Finding the pressure that gives Ni3Sn (Fm-3m) the wanted lattice parameter a

Question: which pressure brings the lattice parameter a of Ni3Sn (Fm-3m) to 5.8052 Å, within 0.0070 Å? We use PBEsol calculations in GPAW 26.7.0 to find out. Pick the setting from this list: 0, 4, 8 and 16 GPa. Other values cannot be run.

The first run is at 16 GPa. It gives 5.7075 Å. The value so far is too low. Since pressure usually shortens the lattice parameters, we move to 8 GPa. It gives 5.7701 Å. We draw a straight line through the last two results. It meets the target at about 3.5 GPa. We run at 4 GPa, the closest setting we have, and get 5.8057 Å. This lies within the tolerance. The search took three runs.